**Finding a crystal of the required effective electron mass among crystals that contain zirconium**

Which of these 8 crystals that contain zirconium comes to an effective electron mass of 0.265 mₑ within 0.020 mₑ? Candidates are taken one at a time, with TPSS calculations in VASP. The crystal structures had been relaxed beforehand with PBEsol. The band gap of each candidate is known from earlier calculations:

| candidate | structure | band gap (eV) |
|---|---|---|
| Zr2GeSnO8 | Cmm2 | 2.705 |
| ZrHfSn2Pb4O12 | Amm2 | 2.396 |
| ZrHfPb2O6 | I4mm | 2.223 |
| Zr3Hf2O10 | R-3m | 3.593 |
| Zr3SnO8 | R-3 | 3.498 |
| ZrGeO4 | P-4m2 | 1.245 |
| Ba2SrZr3O9 | Cmmm | 3.377 |
| ZrSnPb2O6 | I4mm | 2.388 |

Earlier results for crystals that contain zirconium show that those with a larger band gap mostly have a larger effective electron mass, which guides the choice here. The calculation for Zr2GeSnO8, the first candidate, gives 0.605 mₑ. Too high. Moving to a smaller band gap, we try ZrHfPb2O6 (2.223 eV), which gives 0.316 mₑ. That is too high, so a crystal with a smaller band gap is next: ZrGeO4, whose band gap is 1.245 eV. It gives 0.270 mₑ. That is the one. Three runs in all.